Here, 8 crystals of three elements are candidates for a degree of spin polarisation near the Fermi level of 80.09 %, with a tolerance of 1.00 %. Their degrees of spin polarisation near the Fermi level are calculated singly with rSCAN, run in VASP 6.6.1, until one fits. All structures entered the calculations already relaxed, the relaxation having been done with LDA.

Each candidate's mean atomic mass is known from the outset and appears in the table below.

| candidate | structure | mean atomic mass (u) |
|---|---|---|
| Fe2Co2Pd | I4mm | 67.2 |
| Fe2Co2Ni | I4mm | 57.6 |
| Fe2Co2Pt | I4mm | 84.9 |
| CoNi2Cu | Cmmm | 60.0 |
| TiTaO4 | P-4m2 | 48.8 |
| MnCrGa2 | Heusler | 61.6 |
| FeHO2 | Pmn2_1 | 22.2 |
| MnGa2Co | Heusler | 63.3 |

Previous results for crystals of three elements reveal that the mean atomic mass and the degree of spin polarisation near the Fermi level tend to move in opposite directions, those with a higher mean atomic mass mostly having a lower degree of spin polarisation near the Fermi level. This helps to narrow the search.

1. Beginning with CoNi2Cu, the degree of spin polarisation near the Fermi level is found to be 62.66 %.
2. The last result lies below the target, which points to a crystal with a lower mean atomic mass. Fe2Co2Ni, at 57.6 u, produces 63.95 %.
3. With the value below the target, TiTaO4 is chosen for its lower mean atomic mass of 48.8 u. Its result is 80.63 %.

The result identifies this crystal as the one sought, which concludes the search.